At which share of P replaced by Sb does the mean nearest-neighbour distance of AlGa7As5P3 (Pm) reach 2.39 Å, within 0.01 Å? Answered by PBEsol calculations in VASP. Runs are possible only at 0, 33.3, 66.7 and 100 %.

Beginning at 33.3 %: 2.42 Å. The result is too high. To find the direction, a run at 0 % follows: 2.39 Å. This lies within tolerance. No further runs are needed.